Which pressure brings the minimum direct gap of Ba2ZrSnO6 (Fm-3m) to 4.40 eV, within 0.02 eV? Calculations with PBEsol in VASP can answer this. No settings other than 0, 1.5, 3 and 4.5 GPa can be used for the runs.

At 0 GPa, the calculation gives 4.18 eV.
With the first run at the end of the available range giving a value that is too low, all remaining settings lie on one side of it. Of these, 1.5 GPa is tried next and gives 4.29 eV.
A straight line through the last two runs reaches the target at about 3.0 GPa. The nearest available setting is 3 GPa, which gave 4.40 eV.
This agrees with 4.40 eV within the tolerance, so no further runs are needed.

For reference, the table below lists all runs described above, in the order in which they were made.

```
pressure (GPa)  minimum direct gap (eV)
0                                  4.18
1.5                                4.29
3                                  4.40
```